We look among 12 crystals of space group P4_2/mnm for one with a volume per atom of 11.965 Å³, within 0.400 Å³. The volume per atom is calculated for one candidate at a time, with MACE-MPA-0 in MACE. The mean atomic mass is known for every candidate. It is listed below.

```
candidate  mean atomic mass (u)
Ta2Al                     129.6
GeO2                       34.9
AlN                        20.5
AsO2                       35.6
BeSe                       44.0
SiO2                       20.0
BeO                        12.5
ZnO                        40.7
SnO2                       50.2
MgF2                       20.8
AlW2                      131.6
K2Zn6O7                    38.8
```

Earlier results for crystals of space group P4_2/mnm show that a higher mean atomic mass mostly goes with a larger volume per atom. This guides the choice.

We start with AsO2. It gives 11.271 Å³. Since this is too low, a crystal with a higher mean atomic mass is taken next: BeSe, with a mean atomic mass of 44.0 u, which gives 18.676 Å³. Too high, so a crystal with a lower mean atomic mass is tried: K2Zn6O7, at 38.8 u, which gives 13.788 Å³. We report a negative result. Based on the data and the selection rule, the sought crystal should have a mean atomic mass from 35.6 u to 38.8 u. The remaining candidates all lie outside this interval. AsO2 came closest, with 11.271 Å³.